This section determines which biaxial strain in the (010) plane brings the mean nearest-neighbour distance of SnPbO3 (Amm2) to 2.1109 Å within 0.0005 Å, using PET-MAD-S 1.6 in UPET 0.3.1. Calculations are available only at 0, +0.75, +1.5 and +2.25 %.

The search starts at 0 %, where the result is 2.1071 Å. It is known that stretching a crystal usually moves its atoms apart. Given a result that is too low, the search continued with +1.5 %, which gave 2.1142 Å. A linear estimate from the last two runs places the target near +0.80 %. The closest setting that can be used is +0.75 %, and it yields 2.1107 Å. This meets the target 2.1109 Å within the tolerance, and no further run is needed.